Among 10 magnesium-doped crystals, I looked for one with a maximum gap near the Fermi level of 1.9 eV to within 0.1 eV, running PBEsol in the unnamed code on one candidate after the other. Here is the distance to the site's neighbours of each candidate, taken from earlier calculations:

```
candidate	crystal structure	defect	mean distance to neighbours (Å)
ZnS	zinc blende	Mg-doped, cell of 32 atoms	2.42
Li6BrClO2	P4/mmm	Mg-doped, cell of 30 atoms	1.98
CdSe	zinc blende	Mg-doped, cell of 32 atoms	2.58
Cd2TeSe	P3m1	Mg-doped, cell of 32 atoms	2.70
Hf3N4	I-43d	Mg-doped, cell of 56 atoms	2.35
Zn5Cd5Te8S2	Cm	Mg-doped, cell of 40 atoms	2.76
CdS	wurtzite	Mg-doped, cell of 36 atoms	2.46
Sc2GaN3	Cmc2_1	Mg-doped, cell of 36 atoms	2.19
LiZrAlPd	F-43m	Mg-doped, cell of 32 atoms	2.79
LaLuY2O6	P3m1	Mg-doped, cell of 40 atoms	2.42
```

Earlier results for magnesium-doped crystals show that those with a larger distance to the site's neighbours mostly have a smaller maximum gap near the Fermi level. That guides the choice of the next candidate.

Starting with Mg-doped CdSe, the calculated maximum gap near the Fermi level is 0.6 eV.

Too low. The next candidate is Mg-doped Hf3N4, whose distance to the site's neighbours is smaller at 2.35 Å, and it gives 1.1 eV.

From the last two results, the linear estimate is a distance to the site's neighbours of about 1.98 Å. Among those left, Mg-doped Li6BrClO2 is nearest with 1.98 Å. It gives 3.4 eV.

A straight line through the last two results puts the target at a distance to the site's neighbours of about 2.22 Å. Of the remaining candidates, Mg-doped Sc2GaN3 comes closest with 2.19 Å, and it gives 1.2 eV.

After four runs, the search ends without a match. Going by the results so far and the rule that guided the search, the crystal we want should have a distance to the site's neighbours between 1.98 Å and 2.19 Å, but none of the untried candidates falls in that window. The closest result was that of Mg-doped Sc2GaN3, at 1.2 eV.